A search of bismuth-doped crystals for a given gap between filled and empty levels

Among 16 bismuth-doped crystals, one is to be found whose gap between filled and empty levels equals 2.0 eV within a tolerance of 0.1 eV. The candidates are calculated one after another, with HSE06 in the unnamed plane-wave code.

Earlier calculations provide the distance to the site's neighbours for every candidate, as given in the following table.

```
candidate    crystal structure                             defect  mean distance to neighbours (Å)
HfO2                  P4_2/nmc         Bi-doped, cell of 48 atoms                            2.157
AlAgTe2                  I-42d         Bi-doped, cell of 32 atoms                            2.811
AuSbTe                    C2/c         Bi-doped, cell of 36 atoms                            3.197
Al2O3                     R-3c         Bi-doped, cell of 70 atoms                            2.255
Ca3SiO                    Imma         Bi-doped, cell of 40 atoms                            3.421
MgCd2Hg2Te5              I-4m2         Bi-doped, cell of 30 atoms                            2.834
ZnAg2SiTe4                 I-4         Bi-doped, cell of 40 atoms                            2.931
MgPSe3                       –  Bi-doped, sheet, cell of 40 atoms                            2.584
CaTiGeO5                  C2/c         Bi-doped, cell of 32 atoms                            2.072
TiO2                  I4_1/amd         Bi-doped, cell of 30 atoms                            2.146
In2O3                     R-3c         Bi-doped, cell of 40 atoms                            2.327
AgInTe2                  I-42d         Bi-doped, cell of 32 atoms                            2.914
HgZnTe2                  I-42d         Bi-doped, cell of 32 atoms                            2.778
Cu2HgSiTe4               I-42m         Bi-doped, cell of 40 atoms                            3.037
SbS2                         –  Bi-doped, sheet, cell of 30 atoms                            2.926
GeO2                    P3_121         Bi-doped, cell of 27 atoms                            2.083
```

Earlier results for bismuth-doped crystals show that those with a larger distance to the site's neighbours mostly have a smaller gap between filled and empty levels. This is used to guide the choice of the next candidate. For Bi-doped SbS2, taken first, the gap between filled and empty levels comes out as 0.6 eV. As the result is too low, Bi-doped MgPSe3 is taken next, its distance to the site's neighbours of 2.584 Å being smaller. The calculation gives 1.3 eV. The linear estimate from the last two results is a distance to the site's neighbours of about 2.242 Å. Since Bi-doped Al2O3, at 2.255 Å, is the closest candidate remaining, it is calculated next, giving 5.6 eV. A value above the target calls for a crystal with a larger distance to the site's neighbours. The choice falls on Bi-doped In2O3 (2.327 Å), which yields 2.0 eV. The search is concluded here, as this crystal gives the required value.